Calculations with AM05 in SIESTA 5.4.2 are used to answer one question: at which thickness of a film with (110) faces does Li2ClF (P4/mmm) reach a surface energy of -0.220 J/m², within 0.009 J/m²? The available settings are limited to 7.1, 11.8, 16.5 and 21.2 Å. Other settings cannot be computed.

The first run, at 11.8 Å, gives -0.061 J/m². The result is too high, but one point alone does not show the direction. A second run at 7.1 Å gives -0.035 J/m². The last change went the wrong way. The next setting, 21.2 Å, lies on the other side and yields -0.224 J/m². We are now within the tolerance, and the search is complete.